Target: an ionisation energy of 5.32 eV ± 0.08 eV, sought among 10 sheets that contain tungsten. Each candidate is a separate HSE06@PBE calculation in GPAW 26.7.0. Structures were taken as relaxed with PBEsol prior to the calculations reported here.

For each candidate, the band gap is already known from earlier calculations and is given here.

```
candidate  band gap (eV)
W3MoSe8             2.07
WMoO4               1.94
ZnWO4               5.57
W2MoTe6             1.65
WMoTe2Se2           1.78
WMo3S8              2.31
W3MoTe8             1.63
WO2                 2.25
WMo3Se8             2.02
W3MoO8              2.07
```

For sheets that contain tungsten, earlier results link a larger band gap to a higher ionisation energy in most cases, so candidates were chosen with this in mind.

1. A first calculation for W3MoO8 returns 6.78 eV.
2. To bring the value down, a candidate with a smaller band gap is needed. W3MoTe8, whose band gap is 1.63 eV, gives 4.81 eV.
3. Draw a straight line through the last two results. It reaches the target near a band gap of 1.74 eV. The closest remaining candidate is WMoTe2Se2 (1.78 eV), and it gives 5.00 eV.
4. To bring the value up, a candidate with a larger band gap is needed. WMo3Se8, whose band gap is 2.02 eV, gives 5.35 eV.

The result lies within the tolerance, which makes this the crystal being looked for.